### Screening crystals that contain phosphorus for a chosen band gap

The task is to find, among 12 crystals that contain phosphorus, a crystal with a band gap of 1.25 eV, give or take 0.08 eV. We compute the candidates one by one with SCAN in GPAW. All crystal structures had been relaxed with PBEsol before these calculations. Known values of the mean atomic mass for the candidates:

```json
[
  {"candidate": "Ga2SbAsP2", "structure": "Imm2", "mean atomic mass (u)": 66.35},
  {"candidate": "Al2GaP3", "structure": "Imm2", "mean atomic mass (u)": 36.10},
  {"candidate": "Al5InP6", "structure": "Cm", "mean atomic mass (u)": 36.30},
  {"candidate": "GaIn2P3", "structure": "I-4m2", "mean atomic mass (u)": 65.38},
  {"candidate": "Al2AsP", "structure": "Pmn2_1", "mean atomic mass (u)": 39.96},
  {"candidate": "AlBP2", "structure": "P-4m2", "mean atomic mass (u)": 24.93},
  {"candidate": "In3SbAsP", "structure": "P3m1", "mean atomic mass (u)": 95.35},
  {"candidate": "Al2InAs2P", "structure": "P3m1", "mean atomic mass (u)": 58.27},
  {"candidate": "Li2AuP", "structure": "P6_3/mmc", "mean atomic mass (u)": 60.46},
  {"candidate": "Ga2InAs2P", "structure": "P3m1", "mean atomic mass (u)": 72.51},
  {"candidate": "In4Sb2AsP", "structure": "P-42m", "mean atomic mass (u)": 101.09},
  {"candidate": "ScAlGa2P4", "structure": "I2_12_12_1", "mean atomic mass (u)": 41.91}
]
```

Earlier results show a trend for crystals that contain phosphorus. A higher mean atomic mass usually comes with a smaller band gap. We choose candidates with this in mind. We calculate Ga2InAs2P first and get 0.37 eV. Since the result is too low, the next candidate has a lower mean atomic mass: Al2AsP, at 39.96 u, giving 1.69 eV. A line through the last two points suggests a mean atomic mass of roughly 50.81 u. Among those left, Al2InAs2P is closest at 58.27 u and gives 1.21 eV. That is the crystal we were after. The search ends.